We search for the pressure at which the lattice parameter a of Hg4Sn2TeS5 (P3m1) reaches 4.076 Å within 0.002 Å, using PBE calculations in VASP. The available settings are limited to 0, 0.5, 1 and 2 GPa.

A first run at 2 GPa gives a value of 4.036 Å. The current value is too low. Since pressure usually shortens the lattice parameters, the next run uses 1 GPa and gives 4.055 Å. A linear estimate from the last two runs places the target near −0.11 GPa. We run the closest available setting, 0 GPa, and obtain 4.076 Å. The search therefore ends after three runs, since the result falls within the tolerance.